Finding the share of In replaced by Al that gives In4Sb3As (P-43m) a chosen formation energy

Calculations with MACE-MPA-0 in MACE 0.3.16 are used to find out at which share of In replaced by Al the formation energy of In4Sb3As (P-43m) equals -0.1624 eV/atom, within 0.0040 eV/atom. Only the following settings are available for runs: 0, 25, 50, 75 and 100 %.

The first run, at 75 %, gives -0.1948 eV/atom. This is too low, and one run cannot tell us which way to go. A second run at 50 % gives -0.1753 eV/atom. From a straight line through the last two points we estimate 33 %. The closest setting available is 25 %, giving -0.1601 eV/atom. This result is close enough to the target of -0.1624 eV/atom, and we stop here after three runs.